**Screening crystals that contain cadmium by band gap**

Which of 10 crystals that contain cadmium has a band gap of 0.79 eV, within 0.06 eV? We calculate the band gap for one candidate at a time with PBEsol in VASP 6.6.1.

Earlier calculations give the formation energy for every candidate. These values are collected in the following table.

| candidate | structure | formation energy (eV/atom) |
|---|---|---|
| Zn2Cd2TeSe2S | P2 | -0.55 |
| Rb2CdI2Cl2 | I4/mmm | -1.47 |
| RbYCdN2 | P222 | -0.29 |
| CdPbP2 | P-4m2 | 0.13 |
| Mg3Zn2CdSe6 | P31m | -0.91 |
| Cd5Te3Se2 | I-4m2 | -0.44 |
| Zn6CdHgS8 | P3m1 | -0.69 |
| Zn4CdTe2Se3 | R3m | -0.50 |
| VCd2Ge | P4/mmm | 0.23 |
| MgCd2S3 | Pmn2_1 | -0.88 |

Earlier results for crystals that contain cadmium suggest a rule. Those with a higher formation energy mostly show a smaller band gap, and this steers the choice.

We start with Zn2Cd2TeSe2S and obtain a band gap of 0.57 eV. This is too low, so the next candidate has a lower formation energy: Zn6CdHgS8, with -0.69 eV/atom. It gives 0.82 eV. The result matches the target of 0.79 eV, so this is the crystal sought. The search ends after two runs.